The target is a lattice parameter c of 19.06 Å for Si3Ge (R3m). A deviation of up to 0.01 Å is acceptable. We change the pressure and calculate with PBE in CP2K. Only the following settings can be chosen for a run: 0, 0.5, 1 and 1.5 GPa.

We begin at 0 GPa. The first run gives 19.17 Å. The current value is too high. Here the physics helps, since pressure usually shortens the lattice parameters. The next setting is therefore 1 GPa. It gives 19.09 Å. Draw a straight line through the last two runs. It reaches the target at about 1.38 GPa. The nearest available setting is 1.5 GPa, which gives 19.06 Å. That is what we wanted. The target of 19.06 Å is reached within the tolerance, and the search ends after three runs.

The next table repeats each run from the steps above. The rows follow the order of the runs.

| pressure (GPa) | c (Å) |
|---|---|
| 0 | 19.17 |
| 1 | 19.09 |
| 1.5 | 19.06 |